From a set of 10 crystals of three elements, a crystal with a maximum zone-centre phonon frequency without LO shift of 322.30 cm⁻¹ is sought, with a tolerance of 10.00 cm⁻¹. The maximum zone-centre phonon frequency without LO shift is computed for one candidate at a time using PBEsol in VASP 6.6.1.

Values of the volume per atom from earlier calculations are available for each candidate and are shown in the table below.

| candidate | structure | volume per atom (Å³) |
|---|---|---|
| ZrPt2Si2 | I4/mmm | 15.794 |
| Ti2GaC | R-3m | 13.327 |
| Zr3TiO8 | I-42m | 10.926 |
| Na3ClO | Pm-3m | 18.006 |
| KTcS4 | I4_1/a | 27.323 |
| In4BiP3 | P-43m | 28.188 |
| Ag2IBr | R3m | 31.191 |
| LiAl2Ni | Heusler | 12.412 |
| Mg3GaC | Pm-3m | 16.727 |
| HfAl2Ru | F-43m | 15.448 |

For crystals of three elements, previous results indicate that the maximum zone-centre phonon frequency without LO shift is mostly lower where the volume per atom is larger. The next candidate is chosen on this basis.

For KTcS4, the first crystal considered, the calculation gives 507.26 cm⁻¹. As the result is too high, a candidate with a larger volume per atom is taken next. For Ag2IBr (31.191 Å³), the calculation gives 138.14 cm⁻¹. Fitting a straight line to the last two points gives a volume per atom of roughly 29.261 Å³ for the target. Among the candidates left, In4BiP3, with 28.188 Å³, is closest. Its result is 286.82 cm⁻¹. No candidate remains to be evaluated within the expected interval. The results obtained and the selection rule place the volume per atom of the wanted crystal between 27.323 Å³ and 28.188 Å³, and no untried candidate lies there. The nearest value found was 286.82 cm⁻¹, for In4BiP3.